The question is which of 13 silicon vacancies has a defect formation energy of 6.73 eV within 0.20 eV. To answer it, we calculate the defect formation energy with PBE in GPAW 26.7.0, taking the candidates one by one. The following table summarises the outward shift of the neighbours for all candidates, as obtained in earlier calculations.

| candidate | crystal structure | defect | mean outward shift of neighbours (Å) |
|---|---|---|---|
| W3MoSi8 | Pmmm | Si vacancy (next to 2 Mo, 5 Si and 3 W), cell of 23 atoms | −0.02 |
| ZrHfSi2O8 | I-4m2 | Si vacancy (site 2 of 2), cell of 35 atoms | 0.08 |
| Si4SnC5 | P3m1 | Si vacancy (site 1 of 4), cell of 29 atoms | 0.35 |
| RhSi | P2_13 | Si vacancy, cell of 31 atoms | 0.05 |
| CaSi2 | R-3m | Si vacancy (site 2 of 2), cell of 23 atoms | 0.06 |
| Si9Ge5 | C2 | Si vacancy (site 2 of 5), cell of 27 atoms | −0.24 |
| Si2SnC3 | P3m1 | Si vacancy (site 2 of 2), cell of 23 atoms | 0.32 |
| SiC | P3m1 | Si vacancy (site 1 of 5), cell of 39 atoms | 0.26 |
| Si6SnC | R3m | Si vacancy (next to 3 Si and 1 Sn), cell of 31 atoms | −0.30 |
| SiPbC2 | P-4m2 | Si vacancy, cell of 31 atoms | 0.43 |
| Al2Si | CdI2 type | Si vacancy, cell of 26 atoms | −0.12 |
| W3MoSi7Ge | I4mm | Si vacancy (next to 1 Ge, 4 Si and 5 W), cell of 23 atoms | −0.03 |
| Si4Ge3C | Pm | Si vacancy (site 1 of 8), cell of 31 atoms | −0.19 |

For silicon vacancies, earlier results suggest that the outward shift of the neighbours and the defect formation energy tend to rise together: a larger outward shift of the neighbours mostly comes with a higher defect formation energy. This helps us choose among the candidates.

1. Beginning with the Si vacancy in W3MoSi7Ge, we find a defect formation energy of 2.48 eV.
2. As the last result is too low, we pick the Si vacancy in SiC, whose outward shift of the neighbours of 0.26 Å is larger, and find 6.80 eV.

That falls within the tolerance, so the search ends here with this crystal after two runs.